Determination of the share of P replaced by Sb that gave B2PN (P3m1) the wanted volume per atom

Calculations with PBE in the unnamed code were run to find the share of P replaced by Sb that brought the volume per atom of B2PN (P3m1) to 12.3 Å³ within 0.2 Å³. The calculations could be set up at 0, 33.3, 66.7 and 100 % and at no other settings.

The starting point was 0 %. The result was 8.9 Å³.

The initial setting was at one end of the range, and the result was too low. All remaining candidates lay on one side of it. The next run used 33.3 % and gave 9.8 Å³.

The step had not gone far enough. Going on to 66.7 % gave 10.9 Å³.

The result moved toward the target without reaching it. The search continued to 100 %, which gave 12.2 Å³.

This satisfied the target value, 12.3 Å³, within the tolerance. The search was stopped after four runs.